Calculations at the PBE level with GPAW were used to find the share of Rh replaced by Cu for which the volume per atom of Rh (fcc) equals 12.44 Å³ to within 0.10 Å³. The available settings are restricted to 0, 25, 50, 75 and 100 %.

A value of 14.15 Å³ resulted from the initial run at 0 %. The first run sat at the edge of the available settings and exceeded the target. The search therefore moved inward to 25 %, where the result was 13.78 Å³. The last step went in the right direction but not far enough, so 50 % was tried next. It gave 13.32 Å³. From a straight line through the two most recent points, the target is expected at about 98 %. The run at 100 %, the nearest available setting, yielded 12.07 Å³. A straight line through the last two runs reaches the target at about 85 %. The nearest available setting, 75 %, gave 12.70 Å³. Although the target of 12.44 Å³ is bracketed by the results for the neighbouring settings 75 % and 100 %, both deviate from it by more than the tolerance. The best agreement is found for 75 %, with 12.70 Å³. By linear interpolation, the target would be reached at roughly 85 %.